Crystals that contain germanium screened for a target band gap

This entry records the search for a crystal, among 12 crystals that contain germanium, with a band gap of 1.56 eV, within 0.10 eV. The band gap is calculated with PBE+D3(BJ) in SIESTA, one candidate at a time.

For each candidate, the mean nearest-neighbour distance is available from earlier work and appears in the table below.

| candidate | mean nearest-neighbour distance (Å) |
|---|---|
| Ge3Sn8C3 (Cm) | 2.3343 |
| Mg3GeO4 (Cmmm) | 2.1505 |
| NaAgGeS3 (P2_1) | 2.3570 |
| KAgGeS3 (P2_1) | 2.4302 |
| Mg6SiGeSn (Imm2) | 2.7603 |
| LiAgGeS3 (P2_1) | 2.2995 |
| Si3Ge3N8 (R3) | 1.7755 |
| Mg2SiGeO6 (R3) | 1.8656 |
| MgGeO2 (P2_1/m) | 1.9688 |
| KAgGeF6 (F-43m) | 2.0491 |
| GeSeS (P3m1) | 2.5102 |
| MgGeN2 (R-3m) | 2.0998 |

In earlier results for crystals that contain germanium, those with a larger mean nearest-neighbour distance have, for the most part, a smaller band gap. The selection of candidates takes this into account. NaAgGeS3 is taken as the starting candidate, and its band gap is found to be 1.43 eV. With the value too low, Ge3Sn8C3 is chosen next for its smaller mean nearest-neighbour distance of 2.3343 Å. The calculation returns 0.00 eV. Contrary to expectation, Ge3Sn8C3 gives a value further from the target. The mean nearest-neighbour distance is evidently not the only factor, and the search proceeds. With the value too low, MgGeO2 is chosen next for its smaller mean nearest-neighbour distance of 1.9688 Å. The calculation returns 2.02 eV. A straight line through the last two results puts the target at a mean nearest-neighbour distance of about 2.0520 Å. Among the remaining candidates, KAgGeF6 comes nearest, with 2.0491 Å, and it gives 2.13 eV. The result for KAgGeF6 runs against the expected trend, moving away from the target. The mean nearest-neighbour distance therefore offers only partial guidance, and the search continues. With the value too high, Mg3GeO4 is chosen next for its larger mean nearest-neighbour distance of 2.1505 Å. The calculation returns 1.80 eV. The straight line defined by the last two results meets the target at a mean nearest-neighbour distance of approximately 2.2242 Å. The next calculation is therefore for LiAgGeS3, whose mean nearest-neighbour distance of 2.2995 Å is the closest available, and it gives 1.59 eV. This is close enough to the target of 1.56 eV, and the search concludes with this crystal after six runs.